## A search among crystals that contain gallium for a crystal with a given bulk modulus

Which of 12 crystals that contain gallium has a bulk modulus of 89.53 GPa, within 6.00 GPa? We calculate the bulk modulus one candidate at a time with PBEsol in Quantum ESPRESSO.

The formation energy of each candidate is known from earlier calculations and is listed in the following table.

\begin{tabular}{lrr}
\hline
candidate & structure & formation energy (eV/atom) \\
\hline
Ti2GaCu & P4/mmm & -0.3198 \\
GaAs & wurtzite & -0.3027 \\
Sc2AlGaN4 & P4/mmm & -1.3284 \\
Al2GaSbP2 & I-4m2 & -0.3058 \\
Al2Ga2InP5 & I-4m2 & -0.4195 \\
AlGaO3 & cubic perovskite & -1.6223 \\
CaGaSiH & P3m1 & -0.4345 \\
GaInO3 & R-3 & -1.7797 \\
Al2GaB3N6 & P31m & -0.9000 \\
AlGaTlP3 & P3m1 & -0.2104 \\
AlGa2As2P & I-4m2 & -0.3751 \\
Al2GaP3 & P3m1 & -0.5204 \\
\hline
\end{tabular}

Earlier results for crystals that contain gallium show that those with a higher formation energy mostly have a lower bulk modulus, and this guided the choice of candidates.

Starting with Al2GaB3N6, the calculated bulk modulus is 250.16 GPa. The value exceeds the target, so the next candidate has a higher formation energy. This is AlGaTlP3, with −0.2104 eV/atom, and it gives 73.81 GPa. A straight line through the last two results puts the target at a formation energy of about −0.2719 eV/atom. Of the remaining candidates, GaAs comes closest (−0.3027 eV/atom), and it gives 69.48 GPa. Against the rule of thumb, the step to GaAs moved the result away from the target. The formation energy is therefore not all that matters, and we carry on. With the result too low, the search moves to CaGaSiH, whose formation energy of −0.4345 eV/atom is lower, and obtains 59.28 GPa. The result for CaGaSiH moved away from the target, against the rule of thumb, so the formation energy is not all that counts. The search continues. To raise the result, we choose a crystal with a lower formation energy, Al2GaP3 at −0.5204 eV/atom, which gives 85.53 GPa. This crystal therefore meets the target of 89.53 GPa, which completes the search after five runs.